Which of 15 crystals of four elements has a Debye temperature of 243.99 K within 20.00 K? Candidates are calculated one at a time with PET-MAD-S 1.6 in UPET 0.3.1.

Known mean nearest-neighbour distances of the candidates, from earlier calculations, are as follows.

```
candidate          mean nearest-neighbour distance (Å)
CdSnPbTe3 (P3m1)                                 3.135
HfTaNb2N4 (P3m1)                                 2.206
NaLiNb2O4 (P-3m1)                                2.158
TaNb3As3P (P1)                                   2.578
ZnCdSn2As4 (I-4)                                 2.533
Zn2BeSeS2 (Imm2)                                 2.206
HfSi3Ge2N8 (Cm)                                  1.867
CsNaGeBr6 (F-43m)                                2.697
Al4Cd2Se3S5 (Cm)                                 2.476
Al3GaPN3 (Cm)                                    1.961
VW2MoSi8 (P2/m)                                  2.552
YAg2Te2F (Cmmm)                                  2.728
Al2GaSb2As (Imm2)                                2.539
TiTa2CN2 (P-6m2)                                 2.202
Hf2VCN2 (Immm)                                   2.198
```

Guide for crystals of four elements: a larger mean nearest-neighbour distance mostly means a lower Debye temperature, according to earlier results.

The first candidate is HfTaNb2N4, with a Debye temperature of 630.52 K. To bring the value down, a crystal with a larger mean nearest-neighbour distance is taken: YAg2Te2F, at 2.728 Å. Its result is 205.60 K. By a linear estimate from the last two results, the target lies at a mean nearest-neighbour distance near 2.681 Å. CsNaGeBr6, at 2.697 Å, is the closest remaining candidate and gives 133.58 K. Contrary to expectation, the result for CsNaGeBr6 moved away from the target. This shows that the mean nearest-neighbour distance does not account for everything. The search continues from here. To raise the value, a crystal with a smaller mean nearest-neighbour distance is taken: ZnCdSn2As4, at 2.533 Å. Its result is 245.07 K. This crystal satisfies the requirement, so no further candidates are checked. Total: four runs.